Finding a suitable mean nearest-neighbour distance among crystals of three elements

The task was to find which of 15 crystals of three elements had a mean nearest-neighbour distance of 2.856 Å, within 0.040 Å. The mean nearest-neighbour distance was calculated with PBE+D3(BJ) in SIESTA for one candidate at a time. The mean atomic mass of each candidate was already known and is listed in the following table.

| candidate | structure | mean atomic mass (u) |
|---|---|---|
| B3PN2 | Imm2 | 15 |
| RbK5Br6 | C2/m | 63 |
| Ga4As3P | Pm | 67 |
| Mg2BiCl | R3m | 73 |
| GaInN2 | R3m | 53 |
| NaMgAs | P4/nmm | 41 |
| InAgO2 | R-3m | 64 |
| Al2CdTe4 | I-4 | 97 |
| Mg7Se6S | Imm2 | 48 |
| Mg4H5F3 | Imm2 | 13 |
| Mg4CdS5 | R3m | 37 |
| SiSnC2 | P6_3mc | 43 |
| Hg4Te3Se | I-42m | 158 |
| In2CdTe4 | I-4 | 122 |
| HgCdTe2 | P-4m2 | 142 |

Since earlier results for crystals of three elements mostly paired a higher mean atomic mass with a larger mean nearest-neighbour distance, this was used to decide which candidate to try.

I started with Mg7Se6S, which gave 2.544 Å.

To bring the value up, a candidate with a higher mean atomic mass was needed. The choice was Mg2BiCl, at 73 u, and its result was 2.700 Å.

The last two results, joined by a straight line, pointed to a mean atomic mass of about 98 u. The next candidate was therefore Al2CdTe4, with 97 u, and it gave 2.675 Å.

With Al2CdTe4, the value moved away from the target instead of toward it. This showed that the mean atomic mass alone did not decide the result, and the search was continued. To bring the value up, a candidate with a higher mean atomic mass was needed. The choice was In2CdTe4, at 122 u, and its result was 2.839 Å.

This matched the target of 2.856 Å, and the search was stopped.